At which pressure does the mean nearest-neighbour distance of Ca2ZrSnO6 (P4/mmm) reach 2.164 Å, within 0.002 Å? This section answers the question with rigid-ion Morse calculations in LAMMPS. Calculations are available at 0, 2.5, 5, 7.5 and 10 GPa and at no other settings.

At 0 GPa, the first run gives a value of 2.187 Å.

At this point the value is too high. It is known that pressure usually brings the atoms closer together, so the search moves to 5 GPa. The result there is 2.167 Å.

The value moved toward the target, though not far enough. So we continue to 7.5 GPa, which gives 2.158 Å.

The search ends without a match. Between 5 GPa and 7.5 GPa the result passes 2.164 Å, yet both values stay outside the tolerance. The best available choice is 5 GPa, which gives 2.167 Å. A linear estimate places the target at about 5.8 GPa.